This section determines the thickness of a film with (11-20) faces at which the mean nearest-neighbour distance of AlCo (R-3m) reaches 2.426 Å, within 0.002 Å. The question is answered by calculations with PBEsol in GPAW. Results can be obtained at 5.4, 6.7, 8 and 9.4 Å, and at no other settings.

The search begins at 8 Å, where the result is 2.418 Å.

This value is too low, and a single run does not indicate in which direction to proceed. A second run is therefore made at 6.7 Å, giving 2.416 Å.

The value moved away from the target. The direction is therefore reversed, and a run at 9.4 Å produces 2.427 Å.

The value falls within the accepted tolerance, which brings the search to an end after three runs.